The aim of this series of runs is to find the biaxial strain in the (001) plane at which the density of Ge2Sn2Te2SeS (Pm) reaches 5.461 g/cm³, within 0.020 g/cm³. Each run is a rev-vdW-DF2 calculation in Quantum ESPRESSO 7.5. Calculations in this data set can be run only at -3, -1.5, 0 and +3 %, and no intermediate settings are available.

At -1.5 %, the starting point, the calculation yields 5.751 g/cm³. The result up to here was too high. Given that stretching a crystal usually lowers its density, the appropriate next setting was +3 %, and it gave 5.471 g/cm³. With 5.471 g/cm³ at +3 %, the target is met, after two runs in total.